# Finding among crystals of three elements a crystal with a target Debye temperature

Out of 10 crystals of three elements, the aim was to find one with a Debye temperature of 671.2 K, allowing 20.0 K. Candidates were calculated one after another with PET-OMAD-S in UPET.

Before the search, we gathered the volume per atom of each candidate from earlier calculations:

| candidate | volume per atom (Å³) |
|---|---|
| Si8GeSn (R3m) | 21.51 |
| ScTaO4 (P2/c) | 11.55 |
| CaGa2P2 (P6_3/mmc) | 20.54 |
| LiZnPt2 (P4/mmm) | 13.12 |
| SiGeO4 (I4_1md) | 8.63 |
| Ti2MoN3 (I4/mmm) | 9.51 |
| VMo2B6 (R-3m) | 8.33 |
| Si3GeSn2 (Imm2) | 24.86 |
| LaMg4Si3 (P4/mmm) | 20.97 |
| SrCaO2 (P4/mmm) | 15.30 |

Earlier data on crystals of three elements showed a larger volume per atom mostly paired with a lower Debye temperature. The next candidate was chosen with this in mind.

1. Starting with LaMg4Si3, we found a Debye temperature of 380.4 K.
2. The last value fell short of the target, so LiZnPt2, with its smaller volume per atom of 13.12 Å³, was calculated next, giving 280.9 K.
3. Against expectation, LiZnPt2 took the result further from the target. This showed that more than volume per atom was involved, and the search continued. Since the value was below the target, the search moved to a smaller volume per atom with VMo2B6, at 8.33 Å³, which gave 849.1 K.
4. A straight line through the last two results put the target at a volume per atom of about 9.83 Å³. Of the remaining candidates, Ti2MoN3 came nearest, at 9.51 Å³, and gave 658.7 K.

With the value inside the tolerance around the target of 671.2 K, this crystal was the answer, found after four runs.